# Effective electron mass screening across crystals that contain cadmium

Among 12 crystals that contain cadmium, a crystal with an effective electron mass of 0.11 mₑ ± 0.01 mₑ is sought. Candidates are calculated one by one with GLLB-SC in GPAW. The calculations used structures previously relaxed with PBEsol. Earlier calculations give the following values of the band gap for the candidates.

| candidate | structure | band gap (eV) |
|---|---|---|
| Mg2Zn3CdS6 | P31m | 3.888 |
| Cd3HgSeS3 | P3m1 | 1.281 |
| Mg5Zn3Cd2Te10 | Pm | 2.408 |
| Cd3TeSeS | Pmm2 | 1.215 |
| Zn2Cd4SeS5 | P3m1 | 1.755 |
| SrCdBiF | P4/nmm | 0.962 |
| ZnCd2F6 | Immm | 6.205 |
| BeCdSeS | R3m | 3.392 |
| Cd6SeS5 | P3m1 | 1.908 |
| Mg4ZnCdAs4 | Pm | 1.208 |
| ZnCd2SeS2 | P3m1 | 1.646 |
| CdTiO3 | R-3 | 5.240 |

Trend for crystals that contain cadmium from earlier results: larger band gap, mostly larger effective electron mass. The search follows this trend. Cd6SeS5 is taken first. Result: 0.16 mₑ. Above target, so the next choice is Zn2Cd4SeS5, with a smaller band gap of 1.755 eV. It yields 0.16 mₑ. Since the result exceeds the target, the search turns to ZnCd2SeS2, whose band gap is smaller, at 1.646 eV. Its result is 0.15 mₑ. The value is above the target. The next candidate, Cd3TeSeS, has a smaller band gap (1.215 eV) and gives 0.11 mₑ. With a deviation from 0.11 mₑ inside the tolerance, this crystal is the one sought.